Here we look for a pressure that brings the mean nearest-neighbour distance of BaO (NiAs type) to 2.59 Å. The tolerance is 0.01 Å. The runs use LDA in VASP 6.6.1. Only a fixed set of settings can be run: 0, 4, 8, 12 and 16 GPa.

We start at 0 GPa. The result is 2.68 Å. With the value too high, we look to what we know: pressure usually brings the atoms closer together. This points to 4 GPa, which gives 2.64 Å. A straight line through the last two points meets the target at roughly 9.0 GPa. So we try 8 GPa next. The result is 2.61 Å. From the last two runs, a linear estimate puts the target at about 10.7 GPa. We take 12 GPa, the closest available. It gives 2.59 Å. This is close enough to the target of 2.59 Å, and we stop after four runs.

Here are all the runs from above, in the order in which they were done.

```
pressure (GPa)  mean nearest-neighbour distance (Å)
0                                              2.68
4                                              2.64
8                                              2.61
12                                             2.59
```